Searching crystals of space group P-31m that contain oxygen for a chosen shear modulus

Candidate by candidate, PBEsol calculations in the unnamed plane-wave code test 9 crystals of space group P-31m that contain oxygen for a shear modulus within 1.00 GPa of 30.91 GPa. Each candidate's formation energy comes from earlier calculations and appears in the table below.

| candidate | formation energy (eV/atom) |
|---|---|
| Li3AlGa2O6 | −2.218 |
| SrBi2O6 | −1.425 |
| CaRu2O6 | −1.501 |
| ThSn2O6 | −2.400 |
| CaCo2O6 | −1.355 |
| ZrGe2O6 | −2.313 |
| Y6O | −0.834 |
| ThZr2O6 | −3.533 |
| CaIr2O6 | −1.313 |

The search draws on a trend in earlier results for crystals of space group P-31m that contain oxygen. Those with a higher formation energy mostly show a lower shear modulus.

1. ZrGe2O6 goes first, with a shear modulus of 117.90 GPa.
2. Since the value lies above the target, we choose CaIr2O6 for its higher formation energy, −1.313 eV/atom. Its result is 41.38 GPa.
3. Too high. We turn to Y6O, whose formation energy is higher at −0.834 eV/atom, and obtain 31.18 GPa.

This is the crystal the search is after, found after three runs.